### Search for a chosen volume per atom among crystals of space group R-3m

The search looks among 11 crystals of space group R-3m for one with a volume per atom of 15.520 Å³, within 1.000 Å³. Each candidate is calculated in turn with PET-MAD-S 1.6+D3(BJ) in UPET. The table below gives the known mean atomic mass of every candidate.

```
candidate	mean atomic mass (u)
Zr3Hf2O10	52.71
CdCl2	61.10
KScS2	37.04
La4HfTi3O14	50.08
ScGaN2	35.67
LiRhO2	35.46
CdBr2	90.74
RbLuO2	73.11
CdI2	122.07
Bi2Te3	160.15
NaHF2	15.50
```

Earlier results for crystals of space group R-3m suggest a rule. A higher mean atomic mass mostly comes with a larger volume per atom. Candidates were chosen with this in mind.

CdBr2 is calculated first. Its volume per atom comes out as 28.733 Å³. This lies above the target. A lower mean atomic mass is needed. LiRhO2 has 35.46 u and gives 9.162 Å³. By a linear estimate, the target lies at a mean atomic mass of about 53.42 u. The nearest candidate left is Zr3Hf2O10 (52.71 u). It gives 10.784 Å³. The result is too low. The next crystal, RbLuO2, has a higher mean atomic mass of 73.11 u. It yields 16.028 Å³. The crystal meets the condition. The search took four runs.